**Tuning the mean nearest-neighbour distance of Ge (P6_3/mmc) by biaxial strain in the (10-10) plane**

The question here is the biaxial strain in the (10-10) plane at which the mean nearest-neighbour distance of Ge (P6_3/mmc) comes to 2.4755 Å, within 0.0030 Å. It is answered by calculations with PBEsol in GPAW. Calculations can be done at -3, -1.5, 0, +1.5 and +3 % and at no other setting.

At +1.5 %, the first run gives 2.4672 Å. It is known that stretching a crystal usually moves its atoms apart. With the current value too low, the search continues at +3 %, which yields 2.4750 Å. The search ends here, after two runs: +3 % gives 2.4750 Å, close enough to 2.4755 Å.